The task is to find, among 12 films with (001) faces that contain fluorine, a crystal with an ionisation energy of 5.8 eV, within 0.2 eV. Candidates are calculated one at a time with PBEsol in Quantum ESPRESSO. For each candidate, the band gap from previous calculations is given in the table below.

| candidate | crystal structure | film | band gap (eV) |
|---|---|---|---|
| SnF2(001) | P2_12_12_1 | 12.3 Å | 3.5 |
| NaF(001) | rock salt | 9.3 Å | 5.7 |
| Rb2CaH3F(001) | – | 15 Å, F at the surface | 2.9 |
| Sr2NF(001) | – | 13 Å, F at the surface | 1.0 |
| Sr10Br2N5F3(001) | – | 13 Å, Br at the surface | 1.1 |
| K2MnF4(001) | I4/mmm | 13.1 Å | 1.0 |
| NaAsClF5(001) | – | 8 Å, Cl at the surface | 3.6 |
| NaZnF3(001) | Pnma | 10.8 Å | 3.8 |
| Sr10N5Cl2F3(001) | – | 13 Å, Cl at the surface | 1.2 |
| Cs3HF2(001) | Immm | 6.4 Å | 2.8 |
| Li2TiF6(001) | P4_2/mnm | 17.8 Å | 4.7 |
| SrGeF6(001) | Fm-3m | 12.6 Å | 5.8 |

Earlier results for films with (001) faces that contain fluorine show that a larger band gap mostly comes with a higher ionisation energy. This trend guides the choice of candidates.

The search starts with NaF(001), which gives 6.8 eV. With the result too high, the search turns to a smaller band gap. Li2TiF6(001), with 4.7 eV, gives 8.3 eV. The result for Li2TiF6(001) moved away from the target, contrary to the working rule, so the band gap does not determine the outcome alone. The search continues. With the result too high, the search turns to a smaller band gap. Rb2CaH3F(001), with 2.9 eV, gives 3.7 eV. A linear estimate based on the last two results points to a band gap of about 3.7 eV, and NaZnF3(001), the nearest remaining candidate at 3.8 eV, yields 7.3 eV. Linear estimation from the last two results places the target near a band gap of 3.4 eV. The closest remaining candidate is SnF2(001), at 3.5 eV, which gives 5.7 eV. The result agrees with the target of 5.8 eV within the tolerance. The search ends with this crystal.